Finding the share of Ge replaced by Si at which K3AuGe4 (Pmmn) reaches a target maximum zone-centre vibration frequency

Target: a maximum zone-centre vibration frequency of 424.46 cm⁻¹ for K3AuGe4 (Pmmn), within 1.00 cm⁻¹. Setting to vary: share of Ge replaced by Si. Each value is calculated with PET-MAD-S 1.6 in UPET. The setting is limited to a fixed set. It can take 37.5, 62.5, 75 and 100 %, and nothing in between.

Starting at 75 % gives 427.87 cm⁻¹.

The result lies above the target. To see which way to move, we run at 37.5 %. The value there is 379.59 cm⁻¹.

So the answer lies between 37.5 % and 75 %. Next we try 62.5 %. Result: 424.94 cm⁻¹.

This is within the tolerance. The search ends after three runs.

Interpolated between runs: 424.46 cm⁻¹ at about 62.2 %.

Below are all the runs from above. They appear in the order in which they were made.

| share replaced (%) | max. vibration at Γ (cm⁻¹) |
|---|---|
| 75 | 427.87 |
| 37.5 | 379.59 |
| 62.5 | 424.94 |